We want the mean nearest-neighbour distance of B3PN2 (I-4m2) to be 1.6835 Å, within 0.0020 Å. The question is which biaxial strain in the (100) plane gives this. Calculations with GFN1-xTB in tblite 0.8.0 answer it. A calculation is possible at -2, -1, 0, +1 and +2 %, but at no other setting.

We start at -1 %. The result is 1.6716 Å.

We have a value that is too low. It is known that stretching a crystal usually moves its atoms apart. This points to 0 % as the next setting. That run gives 1.6835 Å. The target of 1.6835 Å is reached within the tolerance. The search ends after two runs.